### Searching crystals of space group C2 for a crystal with a wanted band gap

This search covers 11 crystals of space group C2 and targets a band gap of 0.99 eV within 0.05 eV. The band gap is calculated for each candidate in turn, with PBE+D3(BJ) in CP2K. We start from the mean nearest-neighbour distance of the candidates, as found in earlier calculations.

```
candidate,mean nearest-neighbour distance (Å)
InB5Sb3N3,1.729
AlB5As3N3,1.636
Se2S,2.291
Bi4Te3O3,2.481
AlPTe2S2,2.256
SiO2,1.623
GeSnSe2S2,2.329
SeS2,2.151
Ga2In4As5P,2.536
Bi4S3O3,2.422
AlB5P3N3,1.606
```

Among crystals of space group C2, a larger mean nearest-neighbour distance has mostly gone with a smaller band gap in earlier results. We use this to pick candidates. The first result, for AlB5P3N3, is 1.23 eV. The result is above the target. Next is AlB5As3N3, with a larger mean nearest-neighbour distance of 1.636 Å, giving 0.99 eV. This crystal fits the search, and no further candidates need to be checked.